# Which of the crystals of two elements has the maximum atomic spin moment I want?

The question now is which of 13 crystals of two elements has a maximum atomic spin moment of 2.33 μB, to within 0.09 μB. I calculate the maximum atomic spin moment with PBE in SIESTA 5.4.2, one candidate at a time. I should add that the structures themselves were relaxed earlier with PBEsol, not with the method used for these values. Here is the density of states near the Fermi level of each candidate, as found in earlier calculations.

```
candidate,DOS within 0.2 eV of the Fermi level (states/eV per atom)
Mn2O3 (R-3c),0.552
GaFe3 (Fm-3m),0.857
CuRh (WC type),1.382
CoPt (WC type),0.961
Co2Rh (P-3m1),1.040
CoPd (R-3m),1.092
FeNi (R-3m),0.830
CoPt (R-3m),1.014
Fe3Sn (P6_3/mmc),0.605
CoRu2 (P6_3/mmc),0.990
AlFe (CsCl type),1.056
Fe4N (Pm-3m),1.065
YCo5 (P6/mmm),1.502
```

Earlier results for crystals of two elements show that those with a higher density of states near the Fermi level mostly have a smaller maximum atomic spin moment. I use this to guide my choice.

Starting with AlFe, I get 0.78 μB. The result is too low. The next candidate should have a lower density of states near the Fermi level, so I take Mn2O3, with 0.552 states/eV per atom, and obtain 3.05 μB. Drawing a straight line through the two latest points, I expect the target at a density of states near the Fermi level of about 0.712 states/eV per atom. I take Fe3Sn, at 0.605 states/eV per atom, the nearest one left, and obtain 2.29 μB. The result lies within the tolerance of the target, which makes this the crystal I wanted.